## Identifying a candidate with the required bulk modulus among crystals that contain strontium

Using SevenNet with SevenNet-l3i5, the bulk modulus is calculated for candidates from 11 crystals that contain strontium, one at a time, until one reaches 39.61 GPa within 5.00 GPa. The formation energy of each candidate is known from earlier calculations and is listed below.

```
candidate	formation energy (eV/atom)
SrTi2PbO6 (Fm-3m)	-2.7164
Sr2LaTaO6 (R-3)	-3.0972
Sr2NF (Fd-3m)	-1.8988
SrLi2TaNbO7 (Cmmm)	-2.7069
Sr5AlIn4 (P4/mmm)	-0.3539
SrSn2PbO6 (Pmn2_1)	-1.8097
Sr6SiGeO2 (P4/mmm)	-1.3579
Sr4NbBiO8 (C2/m)	-2.4356
Ba2SrHf3O9 (P4/mmm)	-3.3773
BaSrRu2O6 (Amm2)	-1.6871
Sr2TaRuO6 (P4/mmm)	-2.4326
```

Earlier results for crystals that contain strontium show that those with a higher formation energy mostly have a lower bulk modulus, and this guides the choice of candidates.

The first candidate is SrLi2TaNbO7, whose bulk modulus comes out at 108.84 GPa. The result lies above the target. The next choice, BaSrRu2O6, has a higher formation energy of -1.6871 eV/atom and gives 137.90 GPa. With BaSrRu2O6 the value drifted away from the target instead of approaching it. This indicates that the formation energy is not the whole story, and the search continues. With the value above the target, a candidate with a higher formation energy is needed, and Sr5AlIn4 (-0.3539 eV/atom) gives 28.30 GPa. Since the result is below the target, Sr6SiGeO2 is chosen next for its lower formation energy of -1.3579 eV/atom. Its result is 38.72 GPa. The result is within tolerance of the target, which identifies this as the crystal sought.